## Finding the pressure that gives Si7Ge4C3 (Imm2) a target density

For Si7Ge4C3 (Imm2), the pressure is varied until the density reaches 4.04 g/cm³ within 0.01 g/cm³. Each run is an LDA calculation in CP2K. At present, the runs are limited to 0, 2.5, 5 and 10 GPa.

The first run, at 2.5 GPa, gives 4.12 g/cm³. So far the result is too high, and pressure raises the density. This points to 0 GPa as the next setting. It gives 4.04 g/cm³. With the target of 4.04 g/cm³ met within the tolerance, the search ends.